# Searching crystals of space group R3 that contain oxygen for a chosen longitudinal speed of sound

One by one, 17 crystals of space group R3 that contain oxygen are calculated with PBEsol in VASP 6.6.1, with the goal of finding a longitudinal speed of sound of 4.83 km/s within 0.20 km/s. The volume per atom of every candidate is already known from earlier calculations and is collected below.

```
candidate   volume per atom (Å³)
Al3InO6                     9.48
LuAlGa2O6                  10.25
MgCdSn2O6                  12.13
LuYAl2O6                   11.13
Mg2SiGeO6                   9.30
Sc2AlInO6                  11.00
Y3AlO6                     12.46
YScAlInO6                  11.38
KHgAs3O6                   19.30
Lu2ScAlO6                  11.48
AlIn3O6                    11.57
CsCdP3O6                   17.30
MgCdGeSnO6                 11.01
ScAlGa2O6                   9.85
AlFeBi2O6                  11.73
KNaSb2O6                   14.56
Li2TaBiO6                  11.05
```

The choice of candidates is guided by earlier results for crystals of space group R3 that contain oxygen, in which a larger volume per atom usually came with a lower longitudinal speed of sound.

1. We begin with CsCdP3O6, for which the calculation gives 4.19 km/s.
2. This is too low, so a crystal with a smaller volume per atom is chosen next: Y3AlO6, with a volume per atom of 12.46 Å³. It gives 6.91 km/s.
3. Being above the target, this result leads us to KNaSb2O6, which has a larger volume per atom of 14.56 Å³. The calculation returns 4.71 km/s.

The search thus ends with this crystal, which matches the target of 4.83 km/s within the tolerance. In total it took three runs.